The aim is to find which of 12 crystals that contain gallium has a maximum atomic spin moment of 2.8 μB, within 0.2 μB. The maximum atomic spin moment is calculated for one candidate at a time with PBE+U in VASP 6.6.1. For each candidate, the volume per atom from earlier calculations is given below.

| candidate | structure | volume per atom (Å³) |
|---|---|---|
| EuMn2Ga2Co | P6/mmm | 17.12 |
| LiGaCoF6 | P321 | 11.24 |
| Gd2Ga6Au2Si3 | I4mm | 19.52 |
| Lu2Mn2Ga2O9 | Pbam | 13.00 |
| Eu2YGa6Ni9 | P6/mmm | 15.56 |
| MgGa3CoO7 | Cmme | 13.17 |
| Ca2CrGaO5 | Ima2 | 12.54 |
| GdGa10Ni2 | Cmcm | 16.76 |
| Gd4Ga6In6Ni | Im-3m | 21.90 |
| Mn2Zn2Ga2O7 | P6_3/mmc | 12.25 |
| GaNi2O4 | spinel | 10.31 |
| Ba2GaFeO5 | Ima2 | 15.10 |

The choice is guided by earlier results for crystals that contain gallium: a larger maximum atomic spin moment is mostly found where the volume per atom is larger. The first calculation, for GaNi2O4, yields a maximum atomic spin moment of 1.6 μB. The result is too low, so the next candidate has a larger volume per atom: Mn2Zn2Ga2O7, at 12.25 Å³. It gives 4.6 μB. On a linear estimate, the target corresponds to a volume per atom of about 11.09 Å³. Among the candidates not yet tried, LiGaCoF6 is closest with 11.24 Å³. Its result is 2.8 μB. This is within the tolerance. The search ends after three runs with this crystal.